We want to find the strain along [001] under uniaxial stress at which MnCo (CsCl type) has a mean nearest-neighbour distance of 2.4461 Å, give or take 0.0007 Å. To do so, we run calculations with PBEsol in VASP. It helps to keep in mind that the calculations cover just 0, +1.5, +3 and +4.5 %, and nothing beyond these settings.

At 0 %, the starting point, the result is 2.4325 Å.
It is known that stretching a crystal usually moves its atoms apart. Because the result obtained so far is too low, the next run uses +3 %, and it yields 2.4414 Å.
A straight line through the last two runs reaches the target at about +4.6 %. The nearest available setting is +4.5 %, which gives 2.4464 Å.
This result is within the tolerance, which brings the search to an end.